The task is to find the strain along [1-100] under uniaxial stress at which MgCd4Te5 (R3m) has a minimum direct gap of 0.808 eV, allowing a deviation of 0.004 eV. To do so, we perform calculations with PBEsol in the unnamed code. It should be kept in mind that runs are possible at 0, +0.75, +1.5 and +2.25 % and at no other settings.

At 0 %, the calculated value is 0.862 eV.

Since the first run sat at the edge of the available settings and its value was too high, the remaining settings all lie on one side. Of these, +0.75 % is tried next and gives 0.836 eV.

A linear estimate from the last two runs places the target near +1.56 %. The closest setting we can use is +1.5 %, and there the result is 0.809 eV.

Since this value is close enough to the target of 0.808 eV, the search is complete. It took three runs.